The elastic constant C33 of crystals of space group R3 that contain oxygen and selection of a candidate with the target value

For a set of 10 crystals of space group R3 that contain oxygen, a candidate with an elastic constant C33 of 211 GPa, within 7 GPa, was sought. The calculations were performed with MACE 0.3.16 and MACE-MPA-0+D3(BJ), one candidate at a time. Below, the volume per atom known from earlier calculations is tabulated for each of the candidates.

```
candidate       volume per atom (Å³)
GdAl2GaO6                       10.1
KLiTaNbO6                       12.5
LiTaNbAgO6                      11.7
YScAl2O6                        10.7
La2TiBiO6                       16.0
Sc3Al2Ga2InO12                  10.4
LaScAlBiO6                      12.2
Mg3ZnSi2Sn2O12                  10.2
GaBi3O6                         14.7
SnPbBi2O6                       15.8
```

Among crystals of space group R3 that contain oxygen, a larger volume per atom has been found in earlier results to go mostly with a lower elastic constant C33, and the selection was guided accordingly.

The search was started with La2TiBiO6, giving 72 GPa. As the value was too low, LaScAlBiO6 was taken next because of its smaller volume per atom of 12.2 Å³. A value of 207 GPa was obtained. This crystal matches the target of 211 GPa within the tolerance and was accordingly taken as the result of the search.